Screening crystals that contain tellurium for a given density

The aim here is to find, among 13 crystals that contain tellurium, one with a density of 6.404 g/cm³ to within 0.100 g/cm³. Each candidate is calculated in turn using PBEsol in VASP.

For guidance, the table below gives the known mean atomic mass of every candidate.

\begin{tabular}{lr}
\hline
candidate & mean atomic mass (u) \\
\hline
CaY2Te2Se2 (P2/m) & 90.1 \\
CdPbTe2 (C2/m) & 143.7 \\
LiAlTe2 (I-42d) & 72.3 \\
KTe2O6 (Fd-3m) & 43.4 \\
SnPb3Te4 (Pm-3m) & 156.3 \\
Zn2Hg2Te2SeS (Pmm2) & 112.3 \\
Pb3Te2S (P-3m1) & 151.5 \\
RuTeS (Cm) & 86.9 \\
MgCd3Te4 (Cc) & 109.0 \\
Cd4TeSe2S (Pm) & 95.9 \\
Ga2In2Te3Se (Pmm2) & 103.9 \\
Te2Se (C2) & 111.4 \\
Zn4CdTe5 (Cm) & 101.2 \\
\hline
\end{tabular}

Earlier work on crystals that contain tellurium suggests a helpful rule for them: where the mean atomic mass is higher, the density is mostly higher as well. This guides the choice.

1. The search opens with MgCd3Te4, and its density is 5.318 g/cm³.
2. With the result below the target, we try CdPbTe2, whose mean atomic mass of 143.7 u is higher. Its result is 7.939 g/cm³.
3. A linear estimate through the two most recent results gives a mean atomic mass of about 123.4 u. Of the candidates still available, Zn2Hg2Te2SeS lies nearest at 112.3 u, and its result is 6.822 g/cm³.
4. The last result is too high, which points to a crystal with a lower mean atomic mass. For Te2Se, with 111.4 u, we get 6.393 g/cm³.

That settles it: this is the crystal the search set out to find.